The task: find the strain along [110] under uniaxial stress at which V6OsGe (Pm-3) has a mean nearest-neighbour distance of 2.4266 Å, give or take 0.0004 Å. Each trial is a MACE-MPA-0 calculation run in MACE. Only the settings -1.5, 0, +1.5 and +3 % are open to us, so we work with these.

As a starting point we take 0 %, which gives 2.4257 Å. The value so far is too low. Since stretching a crystal usually moves its atoms apart, the next setting should be +3 %. It gives 2.4294 Å. Since the target falls between the runs at 0 % and +3 %, the next setting is +1.5 %, in between. The result is 2.4267 Å. This meets the target of 2.4266 Å within the tolerance, which took three runs in all. If we interpolate between the runs, the value 2.4266 Å itself lies at about +1.35 %.